### Worked example: tuning the minimum direct gap of LiInO2 (I4_1/amd) through the biaxial strain in the (001) plane

For LiInO2 (I4_1/amd), we look for the biaxial strain in the (001) plane at which the minimum direct gap comes to 3.24 eV, allowing a deviation of 0.01 eV. Each run uses r2SCAN+rVV10 in VASP. Calculations are available only at the following settings: -3, -1.5, 0, +1.5 and +3 %.

The first run, at 0 %, gives 3.21 eV. The value is too low, but one result does not show the direction. A second run at +1.5 % gives 3.12 eV.

The last step took us away from the target. At -3 %, on the other side, the result is 3.32 eV. Drawing a straight line through the last two points gives an estimate of about -1.2 %. We run the nearest setting, -1.5 %, and get 3.26 eV. Between the neighbouring settings -1.5 % and 0 % lies the target, 3.24 eV, but neither result is within the tolerance. The search therefore ends without a match. The closest is -1.5 %, giving 3.26 eV. Interpolating in a straight line gives about -0.9 %.